### How the pressure must be set to reach the wanted density in FeTeAs (P2_1/c)

Problem: at which pressure does the density of FeTeAs (P2_1/c) reach 8.23 g/cm³, to within 0.02 g/cm³? This is answered by calculations with PBEsol in the unnamed code. We may carry out runs at 0, 0.9, 2.1, 4.5, 9 and 15 GPa and at no intermediate or additional settings.

The first run, at 4.5 GPa, gives 8.50 g/cm³.

At present the value is too high. It is known that pressure raises the density, so the search moves to 0.9 GPa. This gives 8.29 g/cm³.

A straight line through the last two runs reaches the target at about -0.13 GPa. The nearest available setting is 0 GPa, which gives 8.23 g/cm³.

That lies within the tolerance, and the search is complete after three runs.